# Finding the share of As replaced by P at which InAs (zinc blende) reaches a target lattice parameter a

For InAs (zinc blende), a lattice parameter a of 6.103 Å is wanted, within 0.010 Å. The share of As replaced by P that gives it is found from r2SCAN calculations in the unnamed code. Only the settings 0, 25, 50, 75 and 100 % are available for runs.

A first run at 50 % gives 6.006 Å.

This result is too low. To find the direction, a second run is needed. At 100 %, it gives 5.907 Å.

A straight line through the last two results points to about 1 %. The closest available setting, 0 %, gives 6.108 Å.

This meets the target: 6.108 Å at 0 %. The total is three runs.